A search over the biaxial strain in the (0001) plane for a desired band gap in CsMgCl3 (P6_3/mmc)

Calculations with r2SCAN in GPAW 26.7.0 are used to find the biaxial strain in the (0001) plane at which the band gap of CsMgCl3 (P6_3/mmc) matches 5.84 eV, with a tolerance of 0.01 eV. Prior to these calculations, the crystal structures were relaxed with PBE. Runs were possible at -0.5, 0, +0.5 and +1 % only, and the discussion below is confined to these settings.

At -0.5 %, the initial calculation yields a value of 5.93 eV. An extreme setting was chosen for the first run, and the result exceeds the target. Consequently the search is confined to one side of the range. The next run, at 0 %, returns 5.90 eV. A straight line through the last two results reaches the target at about +1.00 %. The nearest available setting is +1 %, which gives 5.84 eV. The deviation from the target is within the tolerance. The search is accordingly complete after three runs.

All calculations discussed in this section are summarised below in chronological order.

```
strain (%)  band gap (eV)
-0.5                 5.93
0                    5.90
1                    5.84
```